Using VASP with PBE+rVV10L, a series of runs is made to locate the strain along [001] under uniaxial stress at which the density of VWN2 (Pmm2) matches 11.67 g/cm³ to within 0.01 g/cm³. It should be borne in mind that the workflow permits runs at -2.4, -1.6, -0.8 and 0 % alone.

The first run, at 0 %, gives 11.50 g/cm³. The value so far is too low. Since stretching a crystal usually lowers its density, the next setting lies on the side this indicates, and −1.6 % gives 11.62 g/cm³. A straight line through the last two runs reaches the target at about −2.27 %. The nearest available setting is −2.4 %, which gives 11.68 g/cm³. With this the target of 11.67 g/cm³ is met to within tolerance, and no further runs are needed.